Finding the biaxial strain in the (001) plane at which GeO2 (rutile) has the desired band gap

For GeO2 (rutile), the biaxial strain in the (001) plane is sought at which the band gap equals 1.34 eV to within 0.01 eV. The calculations use optB86b-vdW in VASP. Only the settings 0, +0.5, +1 and +1.5 % are available for runs.

The first run, at 0 %, gives 1.46 eV. Since the first run was made at an extreme setting and returned a value that was too high, the search can continue in one direction only. The next run used +1 % and gave 1.37 eV.

The last two runs, joined by a straight line, point to about +1.33 %. At +1.5 %, the nearest setting available, the result is 1.34 eV. This is within the tolerance, and the search ends here.